## Finding the biaxial strain in the (001) plane that gives Hf2SiGeO8 (I-4) a wanted band gap

The question here concerns Hf2SiGeO8 (I-4): what biaxial strain in the (001) plane brings its band gap to 4.47 eV, give or take 0.01 eV? Calculations with PBEsol, carried out in CP2K, provide the answer. The structures used here were not relaxed with the same method but had been relaxed beforehand with r2SCAN. The calculations, however, can only be carried out at 0, +0.5, +1 and +1.5 %, and at no other settings.

A first calculation at 0 % returns 4.52 eV.
An extreme setting was used for the first run, and the value it produced is too high. This leaves settings on one side only, and the natural next step is +0.5 %. That run gives 4.47 eV.
Since this is within the tolerance, no further runs are needed, and the search ends after two runs.